Search over biaxial strain in the (001) plane for a wanted volume per atom of TiWSi2 (Pmm2)

At which biaxial strain in the (001) plane does the volume per atom of TiWSi2 (Pmm2) come to 14.584 Å³, within 0.010 Å³? Calculations with PET-MAD-S 1.6, run in UPET, are used to settle this. The available settings are -1, 0, +1 and +2 %, and runs at any other setting are not possible.

At 0 %, the starting point, the result is 14.491 Å³. The value obtained so far is too low. Because stretching a crystal usually gives it more volume, the search moves to +1 %, which gives 14.587 Å³. The result is within the tolerance, so the workflow accepts it and stops the search. If the results are interpolated, exactly 14.584 Å³ corresponds to a setting of about +0.97 %.